Using the unnamed code with PBEsol, I searched for the pressure at which the lattice parameter a of KLiTa2O6 (R32) comes to 5.444 Å, within 0.006 Å. For this check, the available settings are 0, 2, 4 and 8 GPa, so the answer has to come from one of those.

At 2 GPa the result is 5.458 Å. The value so far is too high. Since pressure usually shortens the lattice parameters, the next run goes to 4 GPa, which gives 5.428 Å. No setting hits the target. 2 GPa and 4 GPa are neighbours and their results bracket 5.444 Å, yet both fall outside the tolerance. Best of the two is 2 GPa at 5.458 Å. Interpolating linearly, the target would be reached near 2.9 GPa.